Here it is shown how one of 15 crystals of space group P4/mmm can be found with a density within 0.2 g/cm³ of 5.1 g/cm³. Each calculation is made with MACE-MPA-0 in MACE 0.3.16 and covers a single candidate.

The following table lists the mean atomic mass of each candidate, which is already known.

| candidate | mean atomic mass (u) |
|---|---|
| Ta2NbCo9 | 82 |
| Ba3Hf2TaO9 | 73 |
| CuHgPb2O4 | 93 |
| Ba2NbPbO6 | 67 |
| TaNbC2 | 74 |
| TiGaCo2 | 59 |
| Cu9Pt2Rh | 89 |
| Fe5Co3Pt2 | 85 |
| Al2GaNi4Ge | 54 |
| Sr3Zr2RuO9 | 46 |
| K2NbSbO6 | 39 |
| Y2TiAlO6 | 35 |
| Ba3Zr2HfO9 | 61 |
| Hf2NiRu | 129 |
| Ge3PbTeSe3 | 99 |

In earlier results for crystals of space group P4/mmm, crystals with a higher mean atomic mass mostly showed a higher density. Candidates are therefore picked with this trend in mind. The calculation is first made for Ge3PbTeSe3, giving 6.3 g/cm³. The result lies above the target. For this reason Cu9Pt2Rh is taken next, as its mean atomic mass is lower (89 u). A value of 11.4 g/cm³ is obtained. With Cu9Pt2Rh, the search has moved away from the target, contrary to the rule of thumb. Mean atomic mass is thus only a rough guide, and further candidates are tried. A lower mean atomic mass should bring the value down, so Y2TiAlO6 is chosen, with 35 u. Its result is 5.2 g/cm³. A value of 5.2 g/cm³ is found for Y2TiAlO6, which is close enough to 5.1 g/cm³. The search ends here, after three runs.